One at a time, candidates from 10 crystals that contain tin are calculated with PET-OMAD-S in UPET, until one shows an entropy at 298 K of 28.1 J/(K·mol of atoms) within 0.7 J/(K·mol of atoms).

The table below lists the mean nearest-neighbour distance of every candidate, taken from earlier calculations.

| candidate | structure | mean nearest-neighbour distance (Å) |
|---|---|---|
| Mg8SiSn3 | Pm-3m | 2.82 |
| Ca3Ga3GeSn2H3 | R3 | 2.12 |
| Si5Sn | P3m1 | 2.39 |
| SnSiO4 | I4_1/a | 1.73 |
| Y3SnC | Pm-3m | 2.62 |
| SnO2 | I4_1/amd | 2.06 |
| GeSnO4 | I4_1/a | 1.84 |
| SnC | wurtzite | 2.18 |
| Ge5Sn | I-4m2 | 2.50 |
| Cd3SnS4 | P4/mmm | 2.69 |

The choice is guided by a trend seen in earlier results for crystals that contain tin: those with a larger mean nearest-neighbour distance mostly show a higher entropy at 298 K.

For the first candidate, GeSnO4, the result is 17.9 J/(K·mol of atoms). The result is below the target. The next candidate, Si5Sn, has a larger mean nearest-neighbour distance of 2.39 Å and gives 24.7 J/(K·mol of atoms). On a straight line through the two latest results, the target corresponds to a mean nearest-neighbour distance near 2.67 Å. Next is Cd3SnS4, the closest of those left at 2.69 Å. It gives 39.1 J/(K·mol of atoms). Joining the last two results with a straight line points to a mean nearest-neighbour distance of roughly 2.46 Å. Of those left, Ge5Sn, at 2.50 Å, is nearest. It gives 36.0 J/(K·mol of atoms). The search ended without a match. Judging by the results so far and the rule that guided the search, the wanted crystal should have a mean nearest-neighbour distance between 2.39 Å and 2.50 Å, but none of the untried candidates falls in that range. The closest result was that of Si5Sn, at 24.7 J/(K·mol of atoms).